Finding the biaxial strain in the (010) plane that gives TaVO5 (P2_1/m) a target minimum direct gap

For TaVO5 (P2_1/m), the biaxial strain in the (010) plane giving a minimum direct gap of 2.076 eV within 0.006 eV is sought through r2SCAN calculations in VASP 6.6.1. Within this study, simulations are restricted to -3, -1.5, 0, +1.5 and +3 %.

Starting from 0 %, the result is 2.037 eV. Below target after one run, the search continues at -1.5 %, with a result of 1.954 eV. Reversing direction, we run at +1.5 % and obtain 2.061 eV. Since the previous step did not go far enough, +3 % is tried and returns 2.090 eV. Although the target of 2.076 eV falls between the results for +1.5 % and +3 %, neither neighbouring setting is within the tolerance. The nearest result, 2.090 eV, comes from +3 %. Interpolating linearly gives an estimate of about +2.3 %.